# LaAlO3 (cubic perovskite): search over strain along [110] under uniaxial stress for a target mean nearest-neighbour distance

Calculations with PBEsol in VASP were used to find the strain along [110] under uniaxial stress that brought the mean nearest-neighbour distance of LaAlO3 (cubic perovskite) to 2.0333 Å, within 0.0010 Å. Settings available for the runs: -2, -1, 0, +1 and +2 %. Nothing in between could be run.

The first run, at +1 %, gave 2.0422 Å. So far the result was too high. It is known that stretching a crystal usually moves its atoms apart. On that basis −1 % was chosen next. It gave 2.0327 Å. That met the target within the tolerance. The search was closed after two runs.